### Screening of crystals of four elements for a chosen volume per atom

Among 12 crystals of four elements, I searched for one whose volume per atom is 12.2 Å³ to within 0.8 Å³. Each candidate was calculated separately with PET-OMat-S in UPET.

Known mean atomic mass of the candidates:

```
candidate,structure,mean atomic mass (u)
Y2Sc2AlN5,R3m,36.47
CoNiCuMo,I-4m2,69.28
AlIn6As5N2,Cm,79.89
Na2LaBiSb,P4/nmm,103.13
Zn3Hg5SeS7,P3m1,93.91
ScGeSbTe4,Cmme,107.11
ZrHf2Al3Ni3,Amm2,78.36
NbAgIrMo,Pmm2,122.24
Ti2FeSeS2,C2,49.11
Co7PtSiGe7,Cm,71.51
HfTiVN3,C2/c,53.22
CoPdRu2Si8,R3m,49.35
```

To choose among the candidates, I rely on earlier results for crystals of four elements, which show that those with a higher mean atomic mass mostly have a larger volume per atom.

Starting candidate: Ti2FeSeS2, result 15.6 Å³. To bring the value down, I picked Y2Sc2AlN5, with a lower mean atomic mass (36.47 u), and got 12.2 Å³. This is the crystal the search was meant to find, and no further candidates need checking.